We search 12 crystals of space group R-3m for an effective electron mass of 0.30 mₑ within 0.02 mₑ, running PBE in CP2K 2026.2 on one candidate after another. The crystal structures come from an earlier relaxation with PBEsol. Earlier calculations give the minimum direct gap of each candidate, as listed below.

| candidate | minimum direct gap (eV) |
|---|---|
| Y4InN5 | 1.1 |
| Sc3Ga2N5 | 1.6 |
| CdPb3Se4 | 0.3 |
| AlInCu2O4 | 1.4 |
| NaRhO2 | 1.4 |
| Na4TlBrCl4 | 3.9 |
| SiGe5N8 | 2.2 |
| Sc2Ga2InN5 | 2.2 |
| Ga4InN5 | 0.9 |
| ZrCdN2 | 2.3 |
| Cs3RbI2Br2 | 4.0 |
| Sc4GaN5 | 1.3 |

Earlier results show a trend within crystals of space group R-3m. A larger minimum direct gap mostly comes with a larger effective electron mass, which points to the next candidate.

The first candidate is Na4TlBrCl4, with an effective electron mass of 1.07 mₑ. To bring the value down, we pick a crystal with a smaller minimum direct gap, Ga4InN5 at 0.9 eV. It gives 0.23 mₑ. A linear estimate places the target at about 1.1 eV in minimum direct gap, so we run Y4InN5, whose minimum direct gap of 1.1 eV is nearest. The result is 0.31 mₑ. The result lies within the tolerance, so this is the crystal we look for, found after three runs.